Finding the right strain along [010] under uniaxial stress for a chosen transverse strain in CsGaS2 (C2/c)

We set out to find which strain along [010] under uniaxial stress gives CsGaS2 (C2/c) a transverse strain of 0.28 %, within 0.03 %, by calculating with PBE in VASP. Any answer has to come from a short list, since runs are available at -1, -0.5, +0.5 and +1 % and nowhere in between.

A first calculation at -0.5 % comes out at 0.13 %.
Because a crystal that is stretched in one direction usually shrinks across it, a value that is too low points towards -1 %. Running that setting yields 0.27 %.
This falls within the tolerance of the target, and the search ends after two runs.